The task is to find which of 12 crystals that contain arsenic has a minimum direct gap of 2.970 eV, within 0.090 eV. The minimum direct gap is calculated for one candidate at a time with LAK in VASP 6.6.1. The crystal structures were relaxed beforehand with PBEsol, a different method from the one used for these values. We already have the mean atomic mass for all candidates, as listed here.

| candidate | structure | mean atomic mass (u) |
|---|---|---|
| Ga2In3Sb4As | Imm2 | 104.59 |
| VZn2AsO7 | C2/m | 33.51 |
| SnPbAs2 | I-42d | 118.94 |
| Ga5Sb2As2P | R3m | 77.30 |
| YAs3O8 | Cm | 36.81 |
| GaIn2AsP2 | I-4m2 | 72.71 |
| Al3In2As2P3 | R3m | 55.34 |
| Ga6SbAsP4 | Pm | 61.58 |
| AlGa2As3 | P3m1 | 65.20 |
| Al2In5As6P | Imm2 | 79.18 |
| K2NaAs | P6_3/mmc | 44.03 |
| AlGa6SbAs6 | Cm | 72.62 |

For crystals that contain arsenic, earlier results suggest that the minimum direct gap is mostly smaller when the mean atomic mass is higher. The choice of candidates follows this trend.

For the first candidate, AlGa2As3, the calculation gives 1.633 eV. The result is below the target. We move to a crystal with a lower mean atomic mass, VZn2AsO7 at 33.51 u, and obtain 2.927 eV. Since this matches 2.970 eV within the tolerance, the search ends with this crystal.